### Searching crystals that contain zirconium for a target maximum zone-centre phonon frequency without LO shift

Among 11 crystals that contain zirconium, one with a maximum zone-centre phonon frequency without LO shift of 713.28 cm⁻¹ (tolerance 20.00 cm⁻¹) is sought. Each candidate is calculated in turn with SevenNet-l3i5 in SevenNet 0.13.0.

The table gives the known mean atomic mass for every candidate.

| candidate | mean atomic mass (u) |
|---|---|
| Zr4Ti4Ag3Hg (I4mm) | 90.05 |
| Zr2Hf3C5 (Immm) | 77.80 |
| Zr5Al2C3 (R-3m) | 54.61 |
| Zr5AuSn3 (P6_3/mcm) | 112.14 |
| ZrMoH2O6 (R-3) | 28.52 |
| ZrSiGeS6 (P2) | 42.70 |
| Ca2ZrNbO6 (I4/m) | 36.03 |
| NaLaZr2O6 (P4/mmm) | 44.03 |
| LiZr4CuS8 (F-43m) | 49.42 |
| CaZrPd2Sn2 (R3m) | 96.93 |
| Ba2ZrNbO6 (Fm-3m) | 55.48 |

The choice is guided by earlier results for crystals that contain zirconium: a higher mean atomic mass mostly means a lower maximum zone-centre phonon frequency without LO shift.

First: Zr5AuSn3, giving 199.64 cm⁻¹. Too low. Next is Zr2Hf3C5, whose mean atomic mass is lower (77.80 u). Result: 581.82 cm⁻¹. The result is too low. Ba2ZrNbO6, with the lower mean atomic mass of 55.48 u, follows and gives 708.43 cm⁻¹. So this crystal is the one sought.